This entry follows a search among 11 crystals that contain tin for a density of 6.5 g/cm³, to within 0.1 g/cm³. Each candidate was calculated in turn with MACE-MPA-0 in MACE. For each candidate the mean atomic mass is already known. It is listed here.

<table>
<tr><th>candidate</th><th>structure</th><th>mean atomic mass (u)</th></tr>
<tr><td>Si2SnO6</td><td>C2/c</td><td>30.10</td></tr>
<tr><td>La2SnPbO6</td><td>P4/mmm</td><td>69.97</td></tr>
<tr><td>Si7Sn9</td><td>Cmm2</td><td>79.06</td></tr>
<tr><td>TaSi5SnC5</td><td>Cm</td><td>41.68</td></tr>
<tr><td>MnSnS3</td><td>R3</td><td>53.97</td></tr>
<tr><td>Li2SnPb</td><td>Heusler</td><td>84.95</td></tr>
<tr><td>Sr3Ti2SnO9</td><td>Cmmm</td><td>41.42</td></tr>
<tr><td>Hf3SnS8</td><td>P2</td><td>75.89</td></tr>
<tr><td>Si6GeSn2C7</td><td>P3m1</td><td>35.16</td></tr>
<tr><td>Zr2NbSnO8</td><td>P-4m2</td><td>43.50</td></tr>
<tr><td>NiSn2</td><td>P-3m1</td><td>98.70</td></tr>
</table>

Among crystals that contain tin, a higher mean atomic mass has mostly gone with a higher density in earlier results, and the search uses this.

A first calculation for TaSi5SnC5 yields a density of 5.4 g/cm³. Since the value is too low, the next candidate should have a higher mean atomic mass. That is MnSnS3, at 53.97 u, and it yields 4.1 g/cm³. Contrary to the rule of thumb, MnSnS3 took the value further from the target. The mean atomic mass is evidently not the only factor, so the search carries on. Since the value is too low, the next candidate should have a higher mean atomic mass. That is NiSn2, at 98.70 u, and it yields 7.8 g/cm³. A straight line through the last two results puts the target at a mean atomic mass of about 82.98 u. Of the crystals left, Li2SnPb comes nearest (84.95 u), and it gives 6.5 g/cm³. The search is finished: this is the crystal that was sought, found after four runs.